We searched for the pressure that brings the mean nearest-neighbour distance of NiRu3 (Immm) to 2.438 Å within 0.001 Å, using PBEsol in GPAW 26.7.0. We can run at 0, 1.5, 3 and 4.5 GPa and at no other setting.

The run at 4.5 GPa comes first and gives 2.426 Å. The value so far is too low. Since pressure usually brings the atoms closer together, the next setting is 1.5 GPa, which gives 2.434 Å.

A linear estimate from the last two runs puts the target at about 0.0 GPa, so we run the closest setting, 0 GPa, and get 2.438 Å. The target, 2.438 Å, is met within tolerance, and the search ends.